So here's the problem: for RhRu3 (P-6m2), what biaxial strain in the (0001) plane gives a volume per atom of 13.56 Å³, to within 0.01 Å³? We'll work it out with PBE calculations in the unnamed plane-wave code. The set of possible runs is limited to -1.5, -1, -0.5 and 0 %.

Starting at 0 %, the result is 13.85 Å³. The value so far is too high. We know that stretching a crystal usually gives it more volume, so the next setting should lie on the side that corrects this. That points to −1 %, which gives 13.65 Å³. Using a straight line through the two latest runs, we'd expect the target at about −1.45 %. We run the nearest setting, −1.5 %, and get 13.56 Å³. This is close enough to the target of 13.56 Å³, and we can stop.